# Tuning the volume per atom of TiNbPb2O6 (P4/mmm) by varying the pressure

We look for the pressure that brings the volume per atom of TiNbPb2O6 (P4/mmm) to 12.807 Å³, with a tolerance of 0.030 Å³, using rev-vdW-DF2 calculations in CP2K. The runs are restricted to 0, 2.5, 5 and 10 GPa, and no other settings can be used.

Starting at 0 GPa, we obtain 13.159 Å³.
Our value is too high. It is known that pressure lowers the volume per atom, so the search continues with 5 GPa. This gives 12.812 Å³.
The run at 5 GPa gives 12.812 Å³, close enough to 12.807 Å³. The search is complete after two runs.